The task is to find which of 9 crystals of space group P3m1 has a maximum zone-centre phonon frequency without LO shift of 181.5 cm⁻¹, within 5.0 cm⁻¹. The maximum zone-centre phonon frequency without LO shift is calculated one candidate at a time with LDA in CP2K. The table below lists the mean nearest-neighbour distance for each candidate, as known from earlier calculations.

| candidate | mean nearest-neighbour distance (Å) |
|---|---|
| ZnCdSe2 | 2.472 |
| Cd2AsBr | 2.610 |
| Bi2SbTe3 | 3.057 |
| GaIn2SbP2 | 2.480 |
| LaYS3 | 2.742 |
| Cd2AsCl | 2.586 |
| GaIn2SbAs2 | 2.566 |
| AlCuAg | 2.570 |
| Cd2AsI | 2.646 |

Among crystals of space group P3m1, a larger mean nearest-neighbour distance has mostly gone with a lower maximum zone-centre phonon frequency without LO shift in earlier results. I used that to guide the choice.

1. The first candidate is GaIn2SbP2, and its maximum zone-centre phonon frequency without LO shift comes out at 351.8 cm⁻¹.
2. The result is above the target. I therefore moved to a crystal with a larger mean nearest-neighbour distance, namely Bi2SbTe3 (3.057 Å), which gives 157.8 cm⁻¹.
3. That is too low, so the next candidate should have a smaller mean nearest-neighbour distance: LaYS3, with a mean nearest-neighbour distance of 2.742 Å. It gives 299.2 cm⁻¹.

So the search ends here with no hit. It is worth seeing how that conclusion is reached. The results and the guiding rule together say the wanted crystal should have a mean nearest-neighbour distance between 2.742 Å and 3.057 Å, and when I checked the candidates we had not run yet, none of them fell between those values. The closest result was Bi2SbTe3's, at 157.8 cm⁻¹.